Finding the pressure that gives Al3Ga3AsP5 (P1) a target density

Here the goal is a density of 3.43 g/cm³ for Al3Ga3AsP5 (P1), to within 0.01 g/cm³, by adjusting the pressure. I did the calculations with SevenNet-l3i5 in SevenNet. For this I'm restricted to runs at 0, 0.5, 1, 1.5 and 2 GPa.

At 0 GPa the first calculation gives 3.39 g/cm³.
At this point the value is too low. Since pressure raises the density, I moved to 1 GPa, which gave 3.43 g/cm³.
That falls inside the tolerance, and the search took two runs in total.